Which of these 14 crystals that contain arsenic has a band gap on the k-point mesh of 1.96 eV, to within 0.10 eV? To find out, we calculate the band gap on the k-point mesh for one candidate at a time, using PBE+U in VASP. Zero stands for any gap under 0.1 eV. Earlier calculations give us the formation energy of every candidate. These values are collected in the following table.

```
candidate,formation energy (eV/atom)
SrV2As2O8 (R-3),-2.21
Ni3AsO4F3 (R3),-1.67
SrFe2As2O8 (R-3),-1.89
Rb2NiAs2O7 (P2_12_12),-1.84
FeCoAs2O8 (C2),-1.55
VFe2As3O12 (Cmm2),-1.77
Gd2Cu4Au2As5 (I4/mmm),-0.36
Ca2CoAs2O8 (C2/m),-2.29
Sr3Eu2Sn2As6 (Pbam),-0.90
La3EuPt5As8 (Amm2),-0.84
Sr2GdAs6 (P2_1/c),-0.70
Gd2RhAs3 (Pnma),-0.98
La2GdCd2As6 (C2/m),-0.86
LiFeAsO4 (Pnma),-1.93
```

When we choose among the candidates, a pattern from earlier results helps. In crystals that contain arsenic, those with a higher formation energy mostly have a smaller band gap on the k-point mesh.

To begin, we calculate Sr2GdAs6 and obtain a band gap on the k-point mesh of 0.00 eV. Too low, so next comes Ni3AsO4F3 with a lower formation energy of −1.67 eV/atom, giving 3.25 eV. To bring the value down, a crystal with a higher formation energy is needed. Gd2RhAs3, with a formation energy of −0.98 eV/atom, gives 0.00 eV. A linear estimate from the last two results suggests a formation energy of about −1.40 eV/atom. Among the crystals still left, FeCoAs2O8 is nearest, at −1.55 eV/atom. Its result is 0.79 eV. Here the search stops without a result. If we follow the rule that guided it and look at the values gathered so far, the formation energy we are after should be between −1.67 eV/atom and −1.55 eV/atom. No untried candidate sits inside those bounds. Of all the crystals we computed in four runs, FeCoAs2O8 came closest, with a value of 0.79 eV.